**Finding the biaxial strain in the (001) plane that gives SiGe (Pmm2) a chosen density**

At what biaxial strain in the (001) plane does the density of SiGe (Pmm2) come to 3.78 g/cm³, within 0.01 g/cm³? I answered this with PBE calculations in VASP 6.6.1. For this part of the report, the only settings that could be modelled were 0, +0.8, +1.6 and +2.4 %.

A first run was made at +2.4 %, and the result is 3.70 g/cm³.

It is known that stretching a crystal usually lowers its density. As the result up to this point was too low, this pointed towards +0.8 %, which gave 3.78 g/cm³. This is close enough to 3.78 g/cm³ to meet the tolerance, and so the search ended.